We search 9 crystals of space group P3m1 that contain hydrogen for one with a maximum zone-centre phonon frequency without LO shift of 2028 cm⁻¹ to within 20 cm⁻¹. Candidates are calculated one after another using PET-OMat-S in UPET 0.3.1.

The mean nearest-neighbour distance of each candidate is known from earlier calculations and is listed in the following table.

```
candidate  mean nearest-neighbour distance (Å)
CaGaGeH                                  2.105
MnMoH                                    1.926
Sr2PH                                    2.721
BaGaGeH                                  2.175
GaCdGeH                                  2.097
SrGaGeH                                  2.139
BaSiBH                                   1.800
BaAlSiH                                  2.158
Ca2PH                                    2.534
```

Among crystals of space group P3m1 that contain hydrogen, a larger mean nearest-neighbour distance has mostly gone together with a lower maximum zone-centre phonon frequency without LO shift in earlier results, and the choice of candidates is guided by this.

A first calculation for Sr2PH yields 736 cm⁻¹.

This is too low, so a crystal with a smaller mean nearest-neighbour distance comes next: BaSiBH, whose mean nearest-neighbour distance is 1.800 Å. It gives 2028 cm⁻¹.

No further crystals need to be examined, since this one meets the target within the tolerance.